We have 12 crystals of three elements and want one with a mean nearest-neighbour distance of 2.6651 Å, within 0.0200 Å. The mean nearest-neighbour distance is calculated for one candidate at a time, with HSE12s using the unnamed plane-wave code.

We start from the mean atomic mass, which is known for all candidates. It is listed here:

```json
[
  {"candidate": "Sr2Ti2O5", "structure": "P4/mmm", "mean atomic mass (u)": 39.0},
  {"candidate": "Al2NiAg", "structure": "Heusler", "mean atomic mass (u)": 55.1},
  {"candidate": "TaNi6Si4", "structure": "P-6m2", "mean atomic mass (u)": 58.7},
  {"candidate": "Cu4AuSn", "structure": "C2", "mean atomic mass (u)": 95.0},
  {"candidate": "WMo3N4", "structure": "P-3m1", "mean atomic mass (u)": 66.0},
  {"candidate": "RuMoGe", "structure": "P-6m2", "mean atomic mass (u)": 89.9},
  {"candidate": "Zr3WSi2", "structure": "Fmm2", "mean atomic mass (u)": 85.6},
  {"candidate": "Al2NiRh", "structure": "Heusler", "mean atomic mass (u)": 53.9},
  {"candidate": "SrPtAs", "structure": "P6_3/mmc", "mean atomic mass (u)": 119.2},
  {"candidate": "Ag4Au4Sn", "structure": "Imm2", "mean atomic mass (u)": 148.7},
  {"candidate": "Ta7NbN8", "structure": "P-6m2", "mean atomic mass (u)": 92.0},
  {"candidate": "TiNi6Si4", "structure": "P-6m2", "mean atomic mass (u)": 46.6}
]
```

Among crystals of three elements, earlier results show a general pattern: where the mean atomic mass is higher, the mean nearest-neighbour distance is mostly larger as well. This helps guide the search.

First we calculate TaNi6Si4 and obtain 2.2689 Å. Below the target: a higher mean atomic mass is needed, and Cu4AuSn, at 95.0 u, gives 2.6532 Å. Since the result lies within the tolerance of the target, this is the crystal we were searching for.